**V2O3 (R-3c): choice of biaxial strain in the (11-20) plane for a target in-plane stress**

For V2O3 (R-3c), the biaxial strain in the (11-20) plane is varied until the in-plane stress comes within 0.2 GPa of 0.9 GPa. All runs use r2SCAN in VASP 6.6.1. The settings that can be computed are -1, -0.5, +0.5 and +1 %.

The first run, at +1 %, gives 2.2 GPa. The last result was too high. The choice of the next setting follows from the fact that more stretching needs more tensile stress. That setting is -0.5 %. It yields -0.6 GPa.

The last two points, joined by a straight line, meet the target at about +0.30 %. The closest setting on offer is +0.5 %. There the value is 0.9 GPa. The search ends here, after three runs. The result is within the tolerance.